# A search of crystals of space group Cm that contain sulfur for a chosen bulk modulus

The aim is to identify, among 10 crystals of space group Cm that contain sulfur, a crystal with a bulk modulus of 37.03 GPa within 1.00 GPa, calculating the bulk modulus of one candidate after another with PET-OMat-S in UPET 0.3.1. Earlier calculations have already provided the mean nearest-neighbour distance of every candidate, summarised in the table that follows.

| candidate | mean nearest-neighbour distance (Å) |
|---|---|
| Zn7Hg2Te6S3 | 2.5431 |
| Be3Cd3SeS5 | 2.2347 |
| Zn2SeS | 2.3960 |
| MgCd3Se2S2 | 2.5671 |
| MgZnCd2S4 | 2.4402 |
| Mn2TeS | 2.5151 |
| Zn2CdHg3Te3S3 | 2.5286 |
| Cd5Te2Se2S | 2.6797 |
| PtSn3Se7S | 2.5863 |
| Hf4Te3S5 | 2.6308 |

Among crystals of space group Cm that contain sulfur, a larger mean nearest-neighbour distance has generally gone together with a lower bulk modulus in earlier results, which helps to decide which candidate to try.

1. The crystal PtSn3Se7S comes first, and its bulk modulus turns out to be 31.44 GPa.
2. The value is too low, which points to a smaller mean nearest-neighbour distance. The next choice, Mn2TeS at 2.5151 Å, yields 36.47 GPa.

This meets the target of 37.03 GPa within the tolerance, so this crystal is the match, after two runs.